The aim was to find which of 13 crystals of two elements had a minimum direct gap of 4.005 eV, within 0.200 eV. The minimum direct gap was calculated for one candidate at a time with revPBE in FLEUR. The calculations used structures relaxed beforehand with PBEsol.

Known values of the mean atomic mass for the candidates were as follows.

| candidate | mean atomic mass (u) |
|---|---|
| GeTe (R3m) | 100.11 |
| Na3P (Fm-3m) | 24.99 |
| PbSe (rock salt) | 143.09 |
| CdTe (P6_3mc) | 120.00 |
| Na3As (Fm-3m) | 35.97 |
| PbTe (rock salt) | 167.40 |
| RuP2 (Pnnm) | 54.34 |
| CdS (NiAs type) | 72.23 |
| OsSi (P2_13) | 109.16 |
| HfO2 (P4_2/mnm) | 70.16 |
| AlAs (zinc blende) | 50.95 |
| BN (wurtzite) | 12.41 |
| TiO2 (rutile) | 26.62 |

The search drew on earlier results for crystals of two elements, in which a higher mean atomic mass mostly coincided with a smaller minimum direct gap. The search began with BN, which gave 8.347 eV. Since the value exceeded the target, OsSi was chosen for its higher mean atomic mass of 109.16 u. Its result was 0.582 eV. A straight line through the last two results put the target at a mean atomic mass of about 66.51 u. Of the remaining candidates, HfO2 came nearest (70.16 u) and gave 4.123 eV. The match was found here, after three runs.